At which strain along [0001] under uniaxial stress does the volume per atom of ScInCu2O4 (P-31m) reach 13.80 Å³, within 0.01 Å³? Calculations with PBE in VASP answer this. The search is limited to the settings -1.5, 0, +1.5 and +3 %, since runs are possible there and nowhere else.

At 0 %, the first value is 13.73 Å³. So far the result is too low. It is known that stretching a crystal usually gives it more volume. This points to +1.5 % as the next setting, which gives 13.77 Å³.

A straight line through the last two points crosses the target at about +2.6 %. Of the available settings, +3 % is nearest. It gives 13.82 Å³. Both +1.5 % and +3 % fall outside the tolerance, although the target of 13.80 Å³ lies between their results. They are neighbours, so no setting remains between them. The nearest result is that of +3 %, 13.82 Å³. A straight line through the two results meets the target near +2.4 %.

All runs are collected here in the order they were carried out.

```
strain (%)  volume per atom (Å³)
0                          13.73
1.5                        13.77
3                          13.82
```